**Which biaxial strain in the (100) plane gives the target density in WMo (Cmmm)**

Which biaxial strain in the (100) plane gives WMo (Cmmm) a density of 14.39 g/cm³, within 0.01 g/cm³? This is found by calculation, with CHGNet 0.3.0 in the chgnet package. Calculations are limited to 0, +0.8, +1.6 and +2.4 %.

Starting at 0 %, the value comes out at 14.45 g/cm³. So far the result is too high. It is known that stretching a crystal usually lowers its density. The search therefore moves to +0.8 %, which gives 14.39 g/cm³. That is within the tolerance, so the search ends here.